The biaxial strain in the (001) plane at which the density of Sc2InN3 (Immm) reaches 5.526 g/cm³ within 0.020 g/cm³ is sought. It is determined by RPBE calculations with SIESTA. Only -2.4, -1.2, 0, +1.2 and +2.4 % are supported as settings for new runs.

Starting at +1.2 %, the result is 5.434 g/cm³. It is known that stretching a crystal usually lowers its density. With the current value too low, -1.2 % was therefore chosen next, and 5.631 g/cm³ was obtained. A straight line through the last two runs reaches the target at about +0.1 %. The nearest available setting is 0 %, which gives 5.532 g/cm³. Since the target is reached within the tolerance, the search is complete.